The volume per atom of CdHgTeSe (R3m) as a function of share of Se replaced by S

Problem: determine the share of Se replaced by S that gives CdHgTeSe (R3m) a volume per atom of 30.3 Å³ ± 0.1 Å³. Method: Stillinger-Weber, as run in LAMMPS. For this question, the available settings are 0, 33.3, 66.7 and 100 % only.

A first calculation at 100 % gives 29.1 Å³.

An extreme setting was used first, and the value it produced is below the target. Because no setting lies further out, the search proceeds inward to 33.3 %, which gives 30.3 Å³. The result lies within the tolerance of the target value, and the search stops after two runs.